I want to know at which shear strain ε_xy the band gap of MgO (rock salt) comes to 4.91 eV, within 0.01 eV. To find out, I run LDA calculations in the unnamed plane-wave code. For this question, I am limited to 0, +0.29, +0.57, +0.86, +1.14, +1.43, +1.71 and +2 %.

The first run, at 0 %, gives 5.03 eV. At the extreme setting I started from, the result was too high. With just one direction left open, +0.29 % is next, and it gives 5.01 eV. The linear estimate from the last two runs puts the target at about +1.74 %. The nearest setting I can use is +1.71 %, and there I get 4.89 eV. A straight line through the last two runs reaches the target at about +1.47 %. The nearest setting available is +1.43 %, which gives 4.91 eV. That is close enough to the target of 4.91 eV, and I stop after four runs.